Effect of biaxial strain in the (100) plane on the minimum direct gap of SnSiO4 (C2)

The biaxial strain in the (100) plane at which SnSiO4 (C2) attains a minimum direct gap of 4.206 eV, within 0.010 eV, is sought through calculations with HSE06@PBE in GPAW. Before these calculations, the structures were relaxed with PBE. The computed data cover only the settings -1.5, 0, +1.5 and +3 %.

At +3 % the result is 3.959 eV. With the first run at the end of the range already too low, the remaining candidates lie on one side. Of these, 0 % comes next and gives 4.141 eV. A straight line through the last two runs reaches the target at about −1.1 %, and the nearest available setting, −1.5 %, gives 4.202 eV. The result matches the target of 4.206 eV within the tolerance, so the search ends after three runs.